### Screening of crystals of space group R-3 for a chosen value of the volume per atom

The aim is to find, among 14 crystals of space group R-3, one with a volume per atom of 22.0 Å³ to within 0.7 Å³. I compute the volume per atom for one candidate at a time using r2SCAN+rVV10 in VASP. For guidance, the table below gives the known mean atomic mass of each candidate.

\begin{tabular}{lr}
\hline
candidate & mean atomic mass (u) \\
\hline
PbPTe3 & 124 \\
MgAsSe3 & 67 \\
FePSe3 & 65 \\
CrSiSe3 & 63 \\
Li2VSbO6 & 28 \\
CrSiS3 & 35 \\
MgPSe3 & 58 \\
VCl3 & 39 \\
HfSnO3 & 69 \\
CrSiTe3 & 93 \\
SnPS3 & 49 \\
Mn3TeO6 & 39 \\
Li2NbSbO6 & 32 \\
CaTiO3 & 27 \\
\hline
\end{tabular}

In earlier results for crystals of space group R-3, candidates with a higher mean atomic mass mostly showed a larger volume per atom. I choose the next candidate accordingly.

1. I start with CrSiS3, whose volume per atom comes out as 18.9 Å³.
2. With the result below the target, I move to SnPS3, whose mean atomic mass of 49 u is higher. The calculation gives 24.0 Å³.
3. Since the value is too high, the next candidate should have a lower mean atomic mass. I take VCl3 (39 u), which yields 22.2 Å³.

I therefore take this crystal as the one I was looking for, since its result meets the target within the tolerance. In total I made three runs.